The aim was to find the shear strain between [1-100] and [0001] at which the band gap of Si3N4 (P31c) reached 4.58 eV, within 0.01 eV. This was done with PBE calculations in GPAW. Runs could be performed only at 0, +1.5, +3 and +4.5 %.

Starting at 0 %, the first result was 4.66 eV. At the outermost setting the value was too high. This left the settings on one side only, and of these +1.5 % was taken next. It gave 4.63 eV. A straight line through the last two runs reached the target at about +4.0 %. The nearest available setting was +4.5 %, which gave 4.53 eV. Drawing a straight line through the last two results placed the target near +3.0 %. The closest setting available was +3 %, and it gave 4.59 eV. With 4.59 eV at +3 %, the target was met, after four runs.